This search looks for the biaxial strain in the (001) plane at which the in-plane stress of SiGe3Sn2 (Imm2) equals −1.241 GPa, to within 0.100 GPa. All runs are done with LDA in CP2K. A run can be set up at -1, -0.5, +0.5 and +1 %, but not at any other setting.

The search starts at +0.5 %. The result is 0.564 GPa. So far the result is too high. It is known that more stretching needs more tensile stress. This points to −0.5 % as the next setting, which gives −0.585 GPa. A straight line through the last two points crosses the target at about −1.07 %. Of the available settings, −1 % is nearest. It gives −1.196 GPa. This is within the tolerance, and the search ends after three runs.